### Al3In5N8 (C2/m): adjusting the biaxial strain in the (010) plane to obtain a set band gap

Using LDA in CP2K 2026.2, we searched for the biaxial strain in the (010) plane at which the band gap of Al3In5N8 (C2/m) came to 1.000 eV, within 0.005 eV. The atomic positions and cell shapes came from an earlier relaxation with r2SCAN. Because runs were possible at -0.5, 0, +0.5 and +1 % only, the search was restricted to this set of settings.

The first setting tried was 0 %, and the result was 1.046 eV. The value was above the target. Since one run could not show the direction, a second run was made at -0.5 %, which gave 1.082 eV. The last two runs, joined by a straight line, pointed to about +0.64 %. Since the nearest available setting was +0.5 %, the run was made there. It gave 1.014 eV. The change went the right way but fell short of the target, so I went further, to +1 %. It gave 0.989 eV. The search stopped with no setting inside the tolerance. Between the neighbouring settings +0.5 % and +1 % the result passed 1.000 eV, but neither point was near enough. The closest was +1 %, which gave 0.989 eV. Drawing a straight line between the two results gave roughly +0.78 % for the target.